**Finding the biaxial strain in the (0001) plane at which LiNO3 (R-3c) reaches a target density**

At which biaxial strain in the (0001) plane does the density of LiNO3 (R-3c) reach 2.295 g/cm³, within 0.004 g/cm³? This question is answered by calculations with PBE+D4 in CP2K 2026.2. Each run must use one of the following settings: 0, +0.8, +1.6 and +2.4 %.

Starting at 0 %, the value comes out as 2.322 g/cm³. The value obtained so far is too high. Since stretching a crystal usually lowers its density, the next run uses +1.6 %, which gives 2.265 g/cm³.

From the last two runs, a linear estimate gives about +0.76 %. The next run is made at +0.8 %, the setting closest to it, with the result 2.293 g/cm³. With this value the target of 2.295 g/cm³ is met within the tolerance, and the search is finished.